At what biaxial strain in the (001) plane does the minimum direct gap of AlGa3O6 (Cm) reach 2.70 eV, to within 0.03 eV? We answer this with calculations using PBEsol in VASP 6.6.1. The choice is restricted to -1.6, -0.8, 0, +0.8 and +1.6 %, since these are the only settings at which a run can be made.

The first run, at 0 %, gives 2.81 eV. We are above the target, and one run cannot show the way. A second run, at -1.6 %, gives 3.04 eV.

A linear estimate from the last two runs puts the target near +0.77 %. The nearest setting we can use is +0.8 %, and it gives 2.68 eV. We have our answer: +0.8 %, giving 2.68 eV. It took three runs to get there.